## Screening of crystals of space group I-4m2 by mean nearest-neighbour distance

Calculations with LAK in VASP were performed for one candidate at a time, in order to identify among 16 crystals of space group I-4m2 one whose mean nearest-neighbour distance is 2.4950 Å, within 0.0400 Å.

Each candidate's mean atomic mass, known beforehand, is shown below.

<table>
<tr><th>candidate</th><th>mean atomic mass (u)</th></tr>
<tr><td>Ga3B2N5</td><td>30.08</td></tr>
<tr><td>Si5Ge</td><td>35.51</td></tr>
<tr><td>Y2ScInN4</td><td>49.20</td></tr>
<tr><td>TiSi</td><td>37.98</td></tr>
<tr><td>MgScSe2I</td><td>70.82</td></tr>
<tr><td>Si3Ge5Sn2</td><td>68.48</td></tr>
<tr><td>Ga2InB2As5</td><td>65.05</td></tr>
<tr><td>Cd2HgS3</td><td>86.93</td></tr>
<tr><td>Ga4InP5</td><td>54.86</td></tr>
<tr><td>MnAuSb</td><td>124.56</td></tr>
<tr><td>Al5Sb3As2</td><td>65.00</td></tr>
<tr><td>Mg5Te3Se2</td><td>66.23</td></tr>
<tr><td>HfTiSi2O8</td><td>34.21</td></tr>
<tr><td>NbGaO4</td><td>37.77</td></tr>
<tr><td>GeSb2Se4</td><td>90.29</td></tr>
<tr><td>Ga3As2P</td><td>65.00</td></tr>
</table>

Among crystals of space group I-4m2, a higher mean atomic mass has been found in earlier results to go mostly with a larger mean nearest-neighbour distance, and the choice of candidates was guided accordingly.

First, Ga2InB2As5 was calculated, yielding a mean nearest-neighbour distance of 2.3254 Å.

As the value fell short of the target, MgScSe2I, whose mean atomic mass is higher at 70.82 u, was calculated next and gave 2.6901 Å.

A straight line through the last two results indicates a mean atomic mass near 67.73 u. Among those left, Si3Ge5Sn2 (68.48 u) is nearest and gave 2.5229 Å.

This crystal was therefore identified as the one sought, after three runs.